# Finding the biaxial strain in the (001) plane that gives BPS4 (I222) the wanted volume per atom

The question for BPS4 (I222) is at which biaxial strain in the (001) plane its volume per atom reaches 21.77 Å³, within 0.04 Å³. I am answering it with r2SCAN+D3(BJ) calculations in VASP 6.6.1. Runs are possible only at 0, +1.2, +2.4 and +3.6 %, so the answer has to come from these settings.

I started at 0 %, which gives 21.55 Å³. The value so far was too low. Since stretching a crystal usually gives it more volume, I moved to +2.4 %, on the side this points to, and obtained 22.01 Å³. The linear estimate from the last two runs is about +1.1 %. At +1.2 %, the nearest setting I can use, the result is 21.78 Å³. This result lies within the tolerance, and I ended the search at this point.

For reference, here are the runs from this report in the order in which I carried them out.

| strain (%) | volume per atom (Å³) |
|---|---|
| 0 | 21.55 |
| 2.4 | 22.01 |
| 1.2 | 21.78 |